Using GPAW with PBE, we screen 12 crystals that contain barium one by one for a formation energy of -0.53 eV/atom within 0.10 eV/atom.

From earlier calculations, the candidates have the following volumes per atom:

\begin{tabular}{lrr}
\hline
candidate & structure & volume per atom (Å³) \\
\hline
BaCaO2 & P-6m2 & 17.598 \\
BaS & NiAs type & 33.670 \\
BaSrNb2O6 & Fm-3m & 13.668 \\
BaSi2 & CdI2 type & 25.758 \\
BaHfAl4 & F-43m & 21.215 \\
BaPbP & P-6m2 & 32.838 \\
BaLi2S2 & P-3m1 & 23.053 \\
BaSe & rock salt & 37.111 \\
BaPbF4 & R-3m & 19.195 \\
Ba2TiTaO6 & P4/mmm & 13.646 \\
Ba3ZrSn2O9 & Cmmm & 14.714 \\
Ba3HfTi2O9 & P-3m1 & 13.675 \\
\hline
\end{tabular}

Among crystals that contain barium, a larger volume per atom has mostly gone with a higher formation energy in earlier results, and this guides the search. The first candidate, Ba3HfTi2O9, gives -3.14 eV/atom. The result falls short of the target. Next is BaPbP, with a larger volume per atom of 32.838 Å³, which yields -0.54 eV/atom. This crystal meets the target of -0.53 eV/atom, ending the search after two runs.